### TiAlGeN (P-6m2): finding the right pressure for a target lattice parameter a

Take TiAlGeN (P-6m2). Which pressure gives it a lattice parameter a of 3.0555 Å, to within 0.0030 Å? We'll find out by running rev-vdW-DF2 in VASP 6.6.1. We can't pick any setting we like. We can run at 0, 1.5, 3 and 6 GPa, and only there.

We start at 0 GPa. That gives 3.0869 Å. The last value was too high. We know pressure usually shortens the lattice parameters. That tells us the side to search. 1.5 GPa is next, and it gives 3.0666 Å. Draw a straight line through the last two runs. It hits the target at about 2.3 GPa. The nearest setting we can use is 3 GPa. There we get 3.0494 Å. So the search ends without a match. The target is 3.0555 Å. It sits between 1.5 GPa and 3 GPa. There is no setting between those two. The best we have is 3 GPa, which gives 3.0494 Å. A linear estimate puts the target at about 2.5 GPa.